# Biaxial strain in the (110) plane as a route to a target band gap in SnO2 (rutile)

Task: find the biaxial strain in the (110) plane that gives SnO2 (rutile) a band gap of 1.63 eV, within 0.05 eV. The answer comes from r2SCAN calculations done in VASP. The search is limited to the settings 0, +1.2, +2.4 and +3.6 %, since runs are possible there and nowhere else.

Starting at 0 %, the calculation gives 1.73 eV. The result of the first run, taken at an end of the available settings, is too high. This leaves the settings on one side only. With +1.2 %, the calculation gives 1.49 eV. Among the available settings, none hits the target. The results for 0 % and +1.2 % bracket 1.63 eV, and these two settings are neighbours. The better of them is 0 %, with 1.73 eV. By linear interpolation, the target would be reached at roughly +0.5 %.